The question here is at which biaxial strain in the (0001) plane the minimum optical phonon frequency of Ge (P6_3/mmc) reaches 102.25 cm⁻¹, within 0.40 cm⁻¹. It is answered with Tersoff calculations in LAMMPS 22 Jul 2025. For this question the available runs cover 0, +1.2, +2.4 and +3.6 % only.

The opening run is made at 0 % and comes out at 110.93 cm⁻¹. Too high at the extreme setting, so the next run moves inward. At +2.4 % the result is 105.30 cm⁻¹. Taking a straight line through the previous two runs, the target falls at about +3.7 %, and the closest setting that can be used, +3.6 %, produces 102.50 cm⁻¹. The value is close enough to the target of 102.25 cm⁻¹, which ends the search after three runs.